# Selecting from films that contain mercury by band gap

Which of 9 films that contain mercury has a band gap of 1.64 eV, within 0.07 eV? We calculate the band gap one candidate at a time with PBE in GPAW. We start from the mean nearest-neighbour distance of the candidates, as found in earlier calculations.

<table>
<tr><th>candidate</th><th>crystal structure</th><th>film</th><th>mean nearest-neighbour distance (Å)</th></tr>
<tr><td>Li3Hg(110)</td><td>Fm-3m</td><td>4.6 Å</td><td>2.847</td></tr>
<tr><td>ScAgHg(100)</td><td>–</td><td>7 Å, Hg at the surface</td><td>2.910</td></tr>
<tr><td>HgCdTe2(11-20)</td><td>R3m</td><td>7.1 Å</td><td>2.814</td></tr>
<tr><td>ZnHgSe2(11-20)</td><td>R3m</td><td>4.2 Å</td><td>2.465</td></tr>
<tr><td>HgTe(10-10)</td><td>P3_221</td><td>11.0 Å</td><td>2.753</td></tr>
<tr><td>Na3Au2Hg(001)</td><td>–</td><td>8 Å, Au at the surface</td><td>3.037</td></tr>
<tr><td>Cu2HgI4(101)</td><td>I-42m</td><td>11.1 Å</td><td>2.612</td></tr>
<tr><td>Lu3AuHg2Sn3(110)</td><td>–</td><td>7 Å, Hg at the surface</td><td>2.902</td></tr>
<tr><td>HgAs2O6(11-20)</td><td>P-31m</td><td>9.9 Å</td><td>1.863</td></tr>
</table>

Among films that contain mercury, a larger mean nearest-neighbour distance has mostly gone with a smaller band gap in earlier results. We use this to pick candidates.

Starting with Lu3AuHg2Sn3(110), we obtain a band gap of 0.00 eV. Since the value falls short, we try HgAs2O6(11-20), whose mean nearest-neighbour distance is smaller at 1.863 Å. It gives 1.77 eV. To bring the value down, the search moves to a larger mean nearest-neighbour distance and takes ZnHgSe2(11-20) (2.465 Å), which gives 1.65 eV. The search ends here, since this crystal is the one that matches 1.64 eV.